# Search over strain along [001] under uniaxial stress for a chosen volume per atom of Tl2Ag2AsCl (Pmn2_1)

This search determined the strain along [001] under uniaxial stress at which the volume per atom of Tl2Ag2AsCl (Pmn2_1) equalled 28.022 Å³ within 0.010 Å³, using PET-MAD-S 1.6 in UPET. The runs were restricted to the following settings: -2, -1, 0, +1 and +2 %.

Starting at -2 %, the calculation returned 27.852 Å³. The result up to this point was too low. Because stretching a crystal usually gives it more volume, the setting was changed to 0 %. This gave 27.965 Å³.

The straight line through the two most recent results crossed the target near +1.0 %. At +1 %, the nearest available setting, the result was 28.022 Å³. The target of 28.022 Å³ was thereby met within the tolerance, and the search ended after three runs.